A crystal with a density of 5.985 g/cm³, to within 0.070 g/cm³, is to be found among 10 crystals that contain yttrium. Each candidate is calculated in turn with PBE in the unnamed plane-wave code.

Known values of the mean atomic mass for the candidates are given in the following table.

<table>
<tr><th>candidate</th><th>mean atomic mass (u)</th></tr>
<tr><td>Y2Sc3AlIn2N8 (Pmm2)</td><td>42.58</td></tr>
<tr><td>YScO3 (R-3c)</td><td>36.37</td></tr>
<tr><td>YScCu2 (P4/mmm)</td><td>65.24</td></tr>
<tr><td>La2LuYO6 (Pm)</td><td>63.77</td></tr>
<tr><td>Y4N3F3 (P2/m)</td><td>45.46</td></tr>
<tr><td>Y3Au3SeS5 (R3)</td><td>91.41</td></tr>
<tr><td>KYZr2O6 (Amm2)</td><td>40.64</td></tr>
<tr><td>YFeO3 (cubic perovskite)</td><td>38.55</td></tr>
<tr><td>Y3Au3Se4S2 (R3)</td><td>103.14</td></tr>
<tr><td>Y3Ti3Al2C2 (P4mm)</td><td>48.83</td></tr>
</table>

For crystals that contain yttrium, earlier results indicate that the mean atomic mass and the density mostly rise together. Candidates were therefore chosen on this basis.

The search begins with YScCu2, which gives 5.632 g/cm³. A crystal with a higher mean atomic mass is required, as the last value is too low. Y3Au3SeS5, whose mean atomic mass is 91.41 u, yields 6.031 g/cm³. The target of 5.985 g/cm³ is matched within the tolerance by this crystal, and the search was closed after two runs.